Setting the biaxial strain in the (001) plane to reach a chosen volume per atom in TaNb (P4/nmm)

At which biaxial strain in the (001) plane does the volume per atom of TaNb (P4/nmm) come to 17.20 Å³? We accept results within 0.02 Å³. The calculations use PET-OMAD-S in UPET. Only the following settings are possible for the runs: -3, -2, -1 and 0 %.

The first run is at 0 %. It gives 17.60 Å³. The value so far is too high. We know that stretching a crystal usually gives it more volume. So the next run used -2 %. It gave 17.37 Å³. From the last two runs, a straight line puts the target near -3.5 %. We use -3 %, which is nearest. This gives 17.21 Å³. This result is within the tolerance. The search took three runs in total.